One candidate at a time, calculations with r2SCAN in the unnamed code determine the isotopically pure lattice thermal conductivity at 300 K until one of 12 crystals that contain zinc gives 3.2 W/(m K) within 0.5 W/(m K).

The candidates and their known mean atomic masses are as follows.

| candidate | structure | mean atomic mass (u) |
|---|---|---|
| Zn3Cd3Se2S4 | P3m1 | 68.3 |
| Zn3CdSeS3 | R3m | 60.5 |
| ZnCd3S4 | P3m1 | 66.4 |
| ZnAu2GeTe4 | I-4 | 130.3 |
| InGaZnO4 | Imma | 44.8 |
| ZnAg2GeTe4 | I-4 | 108.0 |
| Zn2PN3 | Cmc2_1 | 34.0 |
| ZnCdO2 | Pmn2_1 | 52.4 |
| ZnCd3Te4 | P-43m | 114.1 |
| Zn3Se2S | P3m1 | 64.4 |
| Zn5Cd2Te7 | R3m | 103.2 |
| Mg3ZnSi2O8 | R-3m | 23.0 |

The search relies on a trend from earlier results for crystals that contain zinc: where the mean atomic mass is higher, the isotopically pure lattice thermal conductivity at 300 K is mostly lower.

The first result, for Zn3CdSeS3, is 11.6 W/(m K). The result exceeds the target. The search moves to a higher mean atomic mass and takes Zn5Cd2Te7 (103.2 u), which gives 5.5 W/(m K). A straight line through the last two results reaches the target at a mean atomic mass near 119.3 u. Nearest among those left is ZnCd3Te4 (114.1 u), with a result of 5.3 W/(m K). The value is too high, so ZnAu2GeTe4, with a higher mean atomic mass of 130.3 u, comes next and gives 0.3 W/(m K). After four runs, the search stops with no crystal found. The results and the guiding rule give the wanted crystal a mean atomic mass between 114.1 u and 130.3 u, yet none of the untried candidates lies there. ZnCd3Te4 comes closest, with 5.3 W/(m K).